Candidates are 11 crystals that contain lead. Want effective electron mass at 0.20 mₑ, within 0.02 mₑ. AM05 in VASP, one at a time. Geometry came from an earlier relaxation with PBEsol, not with the method used here. Earlier calculations give the band gap of each candidate. They are listed below.

| candidate | band gap (eV) |
|---|---|
| CdPb2Te3 (C2) | 0.66 |
| TlPbI2Br (P4/mmm) | 1.14 |
| TiSnPb2O6 (R3m) | 2.57 |
| Si4PbC5 (I-4) | 1.84 |
| BaPb2S3 (P-3m1) | 1.16 |
| Na6WPbO8 (P2) | 1.83 |
| HfTi2Pb3O9 (Cmmm) | 2.05 |
| TiSnPb2O6 (P4mm) | 2.28 |
| ZrTi2Pb3O9 (Cmmm) | 2.03 |
| TlPbI2Br (P2_1/m) | 1.72 |
| MgPb2Se2S (Cmc2_1) | 0.99 |

Earlier results on crystals that contain lead: band gap and effective electron mass mostly rise together. A larger band gap usually means a larger effective electron mass. This guides which candidate to try. Began with TlPbI2Br (P2_1/m), which gives 0.31 mₑ. The value is too high. With a smaller band gap of 1.16 eV, BaPb2S3 is next and gives 0.24 mₑ. Linear estimate: band gap near 0.84 eV. Nearest remaining candidate is MgPb2Se2S, at 0.99 eV. Got 0.18 mₑ. That matches the target of 0.20 mₑ. This is the crystal we looked for.